**Search over shear strain ε_xy for a target energy above the undeformed crystal of BP (zinc blende)**

Task: find the shear strain ε_xy at which BP (zinc blende) has an energy above the undeformed crystal of 5.6 meV/atom ± 0.6 meV/atom, using r2SCAN in the unnamed code. No setting other than +0.29, +0.57, +0.86, +1.14, +1.43 and +2 % can be run.

At +0.29 %, the first result is 0.2 meV/atom.

So far the result is too low, and the energy rises as the crystal is deformed further. The search therefore moves to +0.86 % and obtains 2.1 meV/atom.

Right direction, too small a step. The next run is further on, at +1.43 %, and gives 5.9 meV/atom.

That meets the target 5.6 meV/atom within the tolerance. Search complete after three runs.